Dependence of the minimum direct gap of SrSnO3 (P4/mbm) on the biaxial strain in the (001) plane

This section determines the biaxial strain in the (001) plane that brings the minimum direct gap of SrSnO3 (P4/mbm) to 1.90 eV, to within 0.01 eV, using PBE as implemented in VASP. Calculations are available only at the settings -0.8, 0, +0.8 and +1.6 %.

The initial run is made at -0.8 % and gives 1.99 eV. First run: extreme setting, value too high. Only the settings on one side remain, so 0 % comes next. Result: 1.90 eV. Since this value is within the tolerance of the target value, no further runs are needed.